The question here is at which strain along [100] under uniaxial stress the uniaxial stress of HfSnS4 (Cmmm) reaches 2.485 GPa, within 0.300 GPa. I answered it with PBEsol calculations in GPAW. We were limited to runs at -1.5, -0.75, +0.75 and +1.5 %.

The search begins at −0.75 %. Here the result is −1.327 GPa.

So far the result is too low. Since more stretching needs more tensile stress, the next setting should be +0.75 %. The run with +0.75 % gives 1.261 GPa.

The last two runs define a straight line. This line reaches the target at roughly +1.46 %. The run at the nearest setting, +1.5 %, gives 2.454 GPa.

This is within the tolerance. The search is complete.